At which biaxial strain in the (001) plane does the mean nearest-neighbour distance of CsY2AsC (P4mm) reach 2.737 Å? A deviation of 0.001 Å is allowed. The runs use PET-MAD-S 1.6 in UPET. The settings at which a calculation may be performed are restricted to -1, -0.5, 0, +0.5 and +1 %.

Start at +0.5 %. The result is 2.744 Å. So far the result was too high. It is known that stretching a crystal usually moves its atoms apart. That pointed to 0 % as the next setting. The run gave 2.737 Å. The target is met within the tolerance. That ends the search after two runs.